The aim is to find the thickness of a film with (11-20) faces at which the surface energy of LiAlO2 (R-3m) comes to 2.203 J/m², within 0.005 J/m², using r2SCAN calculations in the unnamed plane-wave code. The accessible settings are limited to 5.6, 8.4, 11.2 and 14 Å, and no intermediate values can be run.

The first run, at 11.2 Å, gives 2.306 J/m². To find the direction, a second run is made at 5.6 Å, because the first value is too high. The result is 2.201 J/m². The search is complete, since this value is within the tolerance.